### Finding the right biaxial strain in the (001) plane for the band gap of GaIn2As2P (Cm)

Our aim was to tune the biaxial strain in the (001) plane until the band gap of GaIn2As2P (Cm) came within 0.006 eV of 0.246 eV. All runs were done in GPAW 26.7.0 with PBE. All crystal structures come from an earlier relaxation with PBEsol. The runs were limited to -2, -1, 0 and +1 %, so no other settings were available to us.

We started at 0 % and got 0.217 eV. This is too low, and one run cannot tell us which way to go, so we tried +1 % next. It gives 0.158 eV.

This moved away from the target, so the next run is on the other side, at −1 %: 0.247 eV. This is close enough to 0.246 eV, and we are done after three runs. To hit 0.246 eV exactly, interpolation between the runs suggests a setting of about −0.97 %.